Which of 9 crystals that contain indium has an elastic constant C11 of 167 GPa, within 3 GPa? The elastic constant C11 is calculated with MACE-MPA-0+D3(BJ) in MACE 0.3.16 for one candidate at a time. Values of the formation energy for all candidates are available from earlier calculations and appear below.

| candidate | structure | formation energy (eV/atom) |
|---|---|---|
| In4SeS3 | R3m | −0.5776 |
| YInN2 | P-4m2 | −0.7540 |
| InO | I4/mmm | −1.4464 |
| GaInSe2 | P-6m2 | −0.5369 |
| InGeTe3 | R-3 | −0.1708 |
| InSb | zinc blende | −0.0396 |
| In6SbAs5 | P3m1 | −0.1459 |
| Al3In2As3P2 | R3m | −0.3237 |
| In4TeSe2S | P3m1 | −0.4475 |

Since earlier results for crystals that contain indium show a higher formation energy mostly going with a lower elastic constant C11, the candidates are chosen accordingly. First comes In6SbAs5, with an elastic constant C11 of 86 GPa. With the result below the target, YInN2 is chosen for its lower formation energy of −0.7540 eV/atom. It gives 168 GPa. Since this is within the tolerance of the target value, this crystal is the one that was looked for, found after two runs.